Search over biaxial strain in the (0001) plane for a target maximum zone-centre phonon frequency without LO shift in GeS (R3m)

Using VASP with rev-vdW-DF2, we look for the biaxial strain in the (0001) plane at which the maximum zone-centre phonon frequency without LO shift of GeS (R3m) comes to 234.5 cm⁻¹, to within 2.0 cm⁻¹. At settings other than -3, -2, -1 and 0 %, no runs can be done.

With 0 % as the starting point, the value is 191.8 cm⁻¹.

Too low: that was the outcome of the first run, made at the end of the available range. With the search now confined to one side, -2 % is tried next and gives 219.8 cm⁻¹.

From the last two results, a straight line suggests roughly -3.0 %. The nearest choice is -3 %, which gives 235.4 cm⁻¹.

This falls within the tolerance, so the search for 234.5 cm⁻¹ ends with three runs.

All runs described above are listed below in the order in which they were made.

<table>
<tr><th>strain (%)</th><th>max. phonon at Γ, no LO shift (cm⁻¹)</th></tr>
<tr><td>0</td><td>191.8</td></tr>
<tr><td>-2</td><td>219.8</td></tr>
<tr><td>-3</td><td>235.4</td></tr>
</table>